The question is which of 13 films that contain boron has an electron affinity of 4.726 eV, within 0.040 eV. The electron affinity is calculated for one candidate at a time with PBE in GPAW. Below, the candidates are listed with their band gap, taken from earlier calculations.

| candidate | crystal structure | film | band gap (eV) |
|---|---|---|---|
| GaBSb2(11-20) | R3m | 4.1 Å | 0.9 |
| B2SbAs(11-20) | R3m | 3.6 Å | 1.2 |
| Al5B5As8P2(11-20) | – | 9 Å, P at the surface | 0.4 |
| Ga3B2N5(110) | – | 8 Å, B at the surface | 1.0 |
| B2SbP(11-20) | P3m1 | 3.5 Å | 0.8 |
| Al5B5P2N8(11-20) | – | 7 Å, P at the surface | 1.7 |
| B2AsN(010) | C2/m | 6.5 Å | 0.3 |
| AlBAs2(11-20) | R3m | 9.2 Å | 0.4 |
| Al2B3As5(100) | C2 | 16.5 Å | 0.9 |
| Ga2BAs3(11-20) | P3m1 | 7.7 Å | 0.8 |
| RbBH4(001) | F-43m | 7.0 Å | 5.6 |
| AlInBAs3(11-20) | P3m1 | 7.9 Å | 0.8 |
| B2PN(11-20) | P3m1 | 5.8 Å | 0.9 |

Earlier results for films that contain boron show that those with a larger band gap mostly have a smaller electron affinity. This guides the choice of the next candidate.

1. B2PN(11-20) is calculated first and gives 4.418 eV.
2. Below target. The next choice is Al5B5As8P2(11-20), with a smaller band gap of 0.4 eV, giving 4.584 eV.
3. Too low, so I pick B2AsN(010), whose band gap is smaller at 0.3 eV. Its result is 4.723 eV.

The search is complete after three runs, since this crystal is the one that was looked for.